The task is to find, among 9 crystals of two elements, a crystal whose density lies within 0.40 g/cm³ of 5.96 g/cm³. Candidates are calculated one after the other with r2SCAN+D3(BJ)+SOC in the unnamed plane-wave code. For every candidate, the mean atomic mass is known in advance. The values are as follows.

| candidate | mean atomic mass (u) |
|---|---|
| PtGe2 (Pnnm) | 113.4 |
| PdTe2 (CdI2 type) | 120.5 |
| InP (R-3m) | 72.9 |
| TiO2 (P4_2/mnm) | 26.6 |
| TaMo (Cmmm) | 138.4 |
| W2C (Pnnm) | 126.6 |
| Sn3N4 (P6_3/m) | 58.9 |
| ZnO (zinc blende) | 40.7 |
| PdSe2 (CdI2 type) | 88.1 |

In earlier results for crystals of two elements, a higher density is mostly found together with a higher mean atomic mass. This helps in picking the next candidate.

TiO2 is calculated first. Its density is 4.28 g/cm³.

With the value too low, a candidate with a higher mean atomic mass follows. ZnO, whose mean atomic mass is 40.7 u, gives 5.79 g/cm³.

This crystal is the one that was looked for, and the search ends after two runs.